We determine the biaxial strain in the (001) plane for which the strain normal to the plane of Nb2O5 (C2/m) comes to 1.46 %, within 0.10 %, by a sequence of calculations with LDA in SIESTA 5.4.2. At settings other than -2, -1, +1 and +2 %, no runs could be done.

A first run is made at -1 %. It gives 0.68 %. It is known that a crystal that is stretched in a plane usually gets thinner across it. With the current value too low, the search therefore moves to -2 %, where the result is 1.46 %. Since this value satisfies the tolerance, the search terminates after two runs.